Question: at which biaxial strain in the (001) plane does the density of Si2SnO6 (C2) reach 3.58 g/cm³, within 0.01 g/cm³? The answer is obtained from PBEsol calculations in VASP 6.6.1. Calculations are available only at -1.6, -0.8, 0, +0.8 and +1.6 %.

The first run, at +0.8 %, gives 3.49 g/cm³. It is known that stretching a crystal usually lowers its density. As the value so far is too low, the search continued with -0.8 %. The result was 3.58 g/cm³. This meets the target within the tolerance. No further runs were made.